It was to be determined at which thickness of a film with (10-10) faces the surface energy of AlInCu2O4 (P-3m1) comes to 0.310 J/m² within 0.010 J/m². Calculations were performed with VASP 6.6.1 at the PBE level. Only the settings 5.4, 8.1, 10.8 and 13.5 Å can be used for the runs.

At 8.1 Å, a value of 0.475 J/m² was obtained in the first run.

With the value above the target and only one run available, a second point was required. At 13.5 Å, 0.309 J/m² was obtained. The tolerance is met, and the search is concluded with two runs in total.